## Which of the crystals that contain sulfur comes closest to the wanted band gap

We want to find, among 9 crystals that contain sulfur, one whose band gap is 0.46 eV to within 0.03 eV. Each candidate is calculated in turn with SCAN+rVV10 in VASP 6.6.1. The crystal structures used here had been relaxed beforehand with HSE06+D3.

The mean atomic mass is already known for every candidate and is listed below.

| candidate | mean atomic mass (u) |
|---|---|
| Bi2TeSeS (C2/m) | 131.3 |
| Bi2Se2S (R-3m) | 121.6 |
| Bi4Te3SeS2 (Cm) | 136.2 |
| CS2 (Pbcn) | 25.4 |
| Bi4TeSe3S2 (Cm) | 126.5 |
| Zr3SeS5 (R3) | 57.0 |
| NbS3 (P-1) | 47.3 |
| Bi2Te2S (R-3m) | 141.0 |
| H15C14SO (P-1) | 7.5 |

Since earlier results for crystals that contain sulfur show that those with a higher mean atomic mass mostly have a smaller band gap, we let the mean atomic mass guide which candidate comes next.

Starting with Zr3SeS5, the band gap is 1.20 eV.

That is too high, so a crystal with a higher mean atomic mass is next: Bi4TeSe3S2, whose mean atomic mass is 126.5 u. It gives 0.45 eV.

Since the result agrees with the target value, 0.46 eV, within the tolerance, this is the crystal we wanted.